The task is to find the pressure at which TiTaNb2N4 (P4/mmm) has a lattice parameter c of 8.7124 Å, within 0.0030 Å. The runs use PBE in CP2K 2026.2. Only the following settings are available: 0, 1.5, 3, 4.5 and 6 GPa.

A first calculation at 4.5 GPa yields 8.7064 Å. Because pressure usually shortens the lattice parameters and the current value is too low, the next setting to try is 1.5 GPa. This yields 8.7340 Å.

The results at 1.5 GPa and 4.5 GPa bracket the target. So 3 GPa is next. Result: 8.7200 Å. No setting reaches 8.7124 Å within the tolerance. The two neighbouring settings 3 GPa and 4.5 GPa give results on either side of it. Of these, 4.5 GPa is closer, with 8.7064 Å. Drawing a straight line between the results gives roughly 3.8 GPa.